I search for the biaxial strain in the (001) plane that brings the Fermi velocity of HfN (rock salt) to 11.076 ×10⁵ m/s ± 0.030 ×10⁵ m/s, calculating with SCAN in VASP. Runs are available at -3, -1.5, 0, +1.5 and +3 % and at no other settings.

Starting at 0 %, I get 11.326 ×10⁵ m/s. Too high so far. I probe +3 % to see which way the value moves, and obtain 10.895 ×10⁵ m/s.

From a straight line through the last two points, the target lies at roughly +1.7 %. I use +1.5 % and get 11.060 ×10⁵ m/s. The value is close enough to 11.076 ×10⁵ m/s, so I end the search after three runs.